Task: search 13 crystals that contain tungsten for a minimum direct gap of 1.321 eV within 0.030 eV, running r2SCAN+D3(BJ) in VASP for one candidate at a time.

Below, formation energy for each candidate, taken from earlier calculations.

```json
[
  {"candidate": "WS2", "structure": "R3m", "formation energy (eV/atom)": -0.98},
  {"candidate": "WMoS4", "structure": "P-3m1", "formation energy (eV/atom)": -1.02},
  {"candidate": "W4Se5O3", "structure": "Cm", "formation energy (eV/atom)": -1.05},
  {"candidate": "WMoSe4", "structure": "Pmma", "formation energy (eV/atom)": -0.68},
  {"candidate": "W4TeSe4S3", "structure": "P3m1", "formation energy (eV/atom)": -0.65},
  {"candidate": "WMo2Se3S3", "structure": "Cm", "formation energy (eV/atom)": -0.86},
  {"candidate": "W2SnSe2S4", "structure": "Cm", "formation energy (eV/atom)": -0.52},
  {"candidate": "W2SeS3", "structure": "P3m1", "formation energy (eV/atom)": -0.88},
  {"candidate": "W2Se3S", "structure": "P-6m2", "formation energy (eV/atom)": -0.70},
  {"candidate": "WMoSe3S", "structure": "P2_1/m", "formation energy (eV/atom)": -0.76},
  {"candidate": "WMoSe3S", "structure": "Pm", "formation energy (eV/atom)": -0.77},
  {"candidate": "W3MoTe4S4", "structure": "P3m1", "formation energy (eV/atom)": -0.51},
  {"candidate": "W4Te3Se5", "structure": "Cm", "formation energy (eV/atom)": -0.40}
]
```

Earlier results for crystals that contain tungsten show formation energy and minimum direct gap mostly moving in opposite directions: a higher formation energy, a smaller minimum direct gap. The next candidate is chosen accordingly.

1. The first candidate is W2SeS3, with a minimum direct gap of 1.480 eV.
2. This is too high, so a crystal with a higher formation energy comes next: WMoSe3S (P2_1/m), with a formation energy of −0.76 eV/atom. It gives 1.449 eV.
3. The result is above the target, so we move to a higher formation energy and take WMoSe4, at −0.68 eV/atom. Result: 1.338 eV.

The search ends here: this crystal is the one sought, after three runs.